Matching a target maximum zone-centre phonon frequency without LO shift within a set of crystals of space group C2/m that contain oxygen

Among 12 crystals of space group C2/m that contain oxygen, one with a maximum zone-centre phonon frequency without LO shift of 770.3 cm⁻¹ ± 10.0 cm⁻¹ is sought. Each candidate is calculated in turn, using r2SCAN in the unnamed code. Earlier calculations give the following values of bulk modulus for the candidates.

| candidate | bulk modulus (GPa) |
|---|---|
| GeSn3O8 | 214.53 |
| InAu7O4 | 80.32 |
| Cs2CuAuO2 | 20.27 |
| InCu7O4 | 90.65 |
| LaInCu2O4 | 119.14 |
| ZnSnO3 | 139.19 |
| TiO2 | 199.84 |
| ScIn2Cu3O6 | 142.10 |
| Li3Ag5O4 | 52.78 |
| BaMg2Hg3O6 | 79.94 |
| Tl2CuAuO2 | 21.63 |
| ZnWO3 | 173.00 |

Among crystals of space group C2/m that contain oxygen, a higher bulk modulus mostly goes with a higher maximum zone-centre phonon frequency without LO shift, according to earlier results. The search uses this.

The first candidate is Cs2CuAuO2, with a maximum zone-centre phonon frequency without LO shift of 607.7 cm⁻¹. Below target. ZnSnO3, whose bulk modulus is higher at 139.19 GPa, gives 690.2 cm⁻¹. That is too low. Next comes a crystal with a higher bulk modulus: TiO2, at 199.84 GPa. It gives 851.0 cm⁻¹. Linear estimate: target at bulk modulus ≈ 169.40 GPa. The closest remaining candidate, ZnWO3 at 173.00 GPa, gives 772.9 cm⁻¹. This crystal satisfies the search for 770.3 cm⁻¹. Total: four runs.